Searching among crystals of space group P3m1 for a chosen elastic constant C33

The question here is which of 14 crystals of space group P3m1 has an elastic constant C33 of 55.0 GPa, within 9.0 GPa. The elastic constant C33 is calculated with SevenNet-0 in SevenNet, one candidate at a time. We begin from the mean nearest-neighbour distance of each candidate, known from earlier calculations and shown in the table below.

```
candidate    mean nearest-neighbour distance (Å)
Cd2TeSe                                   2.7383
In2NiAgPd                                 2.6668
Zn5HgO6                                   2.0206
ScInO3                                    2.1378
Al2GaBSb4                                 2.5442
Al2GaSb2As                                2.5720
AgRh2Ru                                   2.6975
Cd3HgSe2S2                                2.6156
ZnInNiSb                                  2.5868
Mg4TeSe3                                  2.6228
Zn4SiGeO8                                 1.8336
In2Au3SnBi3                               2.9399
Hf2AlCu                                   2.7055
YAl4BN6                                   1.8468
```

Earlier results help here. Among crystals of space group P3m1, those whose mean nearest-neighbour distance is larger mostly have an elastic constant C33 that is lower, and this guides the choice.

The first candidate is YAl4BN6, and its elastic constant C33 comes out as 348.2 GPa.

This is too high, so we turn to a crystal with a larger mean nearest-neighbour distance: Cd2TeSe, with 2.7383 Å. It gives 59.2 GPa.

This crystal is the one we were looking for, found after two runs.